The aim was to find the biaxial strain in the (10-10) plane at which the volume per atom of MgCd2S3 (P6_3mc) reached 23.98 Å³, within 0.03 Å³. This was done with LDA calculations in CP2K. Runs were possible at -1, 0, +1 and +2 % and at no intermediate or further settings.

The first run, at 0 %, gave 23.78 Å³. At this stage the result was too low. It is known that stretching a crystal usually gives it more volume, so the search moved to +2 %. There the value was 24.19 Å³.

A straight line through the last two runs reached the target at about +1.0 %. The nearest available setting was +1 %, which gave 23.99 Å³. The search was therefore finished, having reached 23.98 Å³ within the tolerance.

All runs described above are listed below in the order in which they were carried out.

```
strain (%)  volume per atom (Å³)
0                          23.78
2                          24.19
1                          23.99
```